Screening crystals that contain gallium for a target effective electron mass

The goal is an effective electron mass of 0.438 mₑ, within 0.010 mₑ. We test 11 crystals that contain gallium one by one, using PBEsol in GPAW.

Earlier calculations give the band gap of each candidate:

<table>
<tr><th>candidate</th><th>band gap (eV)</th></tr>
<tr><td>Al7GaSb4As4 (Cm)</td><td>0.46</td></tr>
<tr><td>Ga2HgS4 (P1)</td><td>0.98</td></tr>
<tr><td>Li2AlGaTe4 (I-4)</td><td>1.68</td></tr>
<tr><td>GaBiS3 (P2_1/m)</td><td>1.19</td></tr>
<tr><td>Al2GaInSe2S4 (Pm)</td><td>0.73</td></tr>
<tr><td>Rb2K2Al3GaH16 (C2/m)</td><td>1.45</td></tr>
<tr><td>AlGa3F12 (Im-3m)</td><td>4.37</td></tr>
<tr><td>Al2Ga2GeO8 (C2/m)</td><td>2.88</td></tr>
<tr><td>Sr3Ga3SiGe2H3 (R3)</td><td>0.36</td></tr>
<tr><td>MgGa2Se4 (I-42m)</td><td>1.11</td></tr>
<tr><td>AlGa3Ag4Te8 (C2)</td><td>0.43</td></tr>
</table>

For crystals that contain gallium, band gap and effective electron mass mostly rise together in earlier results. A larger band gap therefore suggests a larger effective electron mass.

First, AlGa3Ag4Te8: the effective electron mass is 0.052 mₑ. Below the target, the search moves to a larger band gap and takes AlGa3F12 (4.37 eV). This gives 0.439 mₑ. It meets the target within the tolerance. The search ends after two runs.